The question here is which of 9 films with (0001) faces has a work function of 4.135 eV, within 0.030 eV. I calculated the work function for one candidate at a time with PBE in GPAW.

Earlier calculations provide the following values of the mean nearest-neighbour distance for the candidates.

```
candidate     crystal structure                     film  mean nearest-neighbour distance (Å)
Lu(0001)                      –  11 Å, Lu at the surface                                3.369
Te(0001)                 P3_221                    4.0 Å                                2.602
Sc(0001)                    hcp                   10.3 Å                                3.151
Rb(0001)                      –   8 Å, Rb at the surface                                4.675
ScCd3(0001)                   –   7 Å, Cd at the surface                                3.082
Li(0001)                    hcp                   12.7 Å                                2.991
Sn3N4(0001)              P6_3/m                    8.7 Å                                2.026
MnFe2(0001)           CdI2 type                    4.9 Å                                2.270
In2Ag3(0001)                  –  12 Å, In at the surface                                2.917
```

In earlier results for films with (0001) faces, those with a larger mean nearest-neighbour distance mostly had a smaller work function. I relied on this when choosing the next candidate. I began with ScCd3(0001), which gave 3.990 eV. To bring the value up, I chose Li(0001), whose mean nearest-neighbour distance is smaller at 2.991 Å. Its result was 3.348 eV. Against expectation, Li(0001) moved the value away from the target, and the mean nearest-neighbour distance is therefore not the whole story. As the result was below the target, the next candidate needed a smaller mean nearest-neighbour distance. MnFe2(0001), with 2.270 Å, gave 4.201 eV. I estimated the required mean nearest-neighbour distance at about 2.326 Å with a straight line through the last two points. Te(0001), at 2.602 Å, was the closest match left and gave 4.121 eV. That places the crystal within the tolerance, and the search among the candidates ended there.